## Screening of crystals of space group P4/mmm for a given density

The aim was to find which of 15 crystals of space group P4/mmm has a density of 7.301 g/cm³, within 0.400 g/cm³. Candidates were calculated one after another using revPBE in SIESTA 5.4.2. The table below gives the known mean atomic mass for each candidate.

| candidate | mean atomic mass (u) |
|---|---|
| Al2NiCu | 44 |
| TaWC2 | 97 |
| Hf3NbN4 | 86 |
| CsCd4As3 | 101 |
| Al2Cu | 39 |
| NaInO | 51 |
| Ba2ZrNbO6 | 55 |
| Ca2NbBiO6 | 48 |
| Ba2TiTaO6 | 60 |
| BaCaNb2O6 | 46 |
| NbSF2 | 41 |
| CuIr | 128 |
| TiTaC2 | 63 |
| ZrTaC2 | 74 |
| HfTaC2 | 96 |

Earlier results for crystals of space group P4/mmm show that those with a higher mean atomic mass mostly have a higher density. This trend guides the choice of candidates.

The first calculation, for ZrTaC2, gave 10.141 g/cm³. To lower the result, the next candidate needed a lower mean atomic mass. Ba2ZrNbO6, with 55 u, gave 6.197 g/cm³. A linear estimate based on the last two results points to a mean atomic mass of about 60 u. The next candidate was therefore Ba2TiTaO6, at 60 u, which gave 7.181 g/cm³. It is therefore the crystal that was looked for. The search required three runs.